### Screening crystals of space group Cmcm for a target volume per atom

Out of 14 crystals of space group Cmcm, I want one whose volume per atom comes to 13.226 Å³ within 0.600 Å³. The calculations use r2SCAN+rVV10 in the unnamed plane-wave code, and I do them for one candidate at a time.

For each candidate I already have the mean atomic mass:

| candidate | mean atomic mass (u) |
|---|---|
| ZrNi | 74.96 |
| Al3NiCuIr | 65.90 |
| Pb3SO6 | 74.97 |
| CsY2CuS4 | 62.81 |
| Ge3N2O3 | 36.74 |
| Na9Sn4 | 52.44 |
| TaAgO3 | 67.36 |
| SrPtS2O | 72.56 |
| SrNiS2O | 45.29 |
| Na9Pb4 | 79.67 |
| PbSe | 143.09 |
| SrPdS2O | 54.83 |
| InAg2 | 110.19 |
| VSi2 | 35.70 |

My choice follows a trend from earlier results for crystals of space group Cmcm: a higher mean atomic mass mostly means a larger volume per atom. The first candidate is InAg2, with a volume per atom of 18.515 Å³. The value lies above the target, which points to a lower mean atomic mass. The next candidate is Na9Pb4, with 79.67 u, and it yields 28.633 Å³. With Na9Pb4 the result moved away from the target. So mean atomic mass alone does not settle it, and I continue. Since the result is above the target, I picked a crystal with a lower mean atomic mass: VSi2, at 35.70 u. It gives 12.810 Å³. That matches the target of 13.226 Å³, and the search ends after three runs.